We seek the pressure at which ZrTi (CsCl type) has a maximum zone-centre phonon frequency without LO shift of 245.3 cm⁻¹, within 2.0 cm⁻¹. The calculations use EAM in LAMMPS. The search is limited to the settings 0, 5, 10 and 15 GPa.

We start at 0 GPa. The result is 228.3 cm⁻¹.
An extreme setting was tried first. The value there is too low. Only one direction is left open. Setting 10 GPa is run next. It yields 260.3 cm⁻¹.
From the last two runs, a straight line gives about 5.3 GPa. We take 5 GPa, the nearest setting. It returns 245.6 cm⁻¹.
The target of 245.3 cm⁻¹ is met within the tolerance. The search stops here.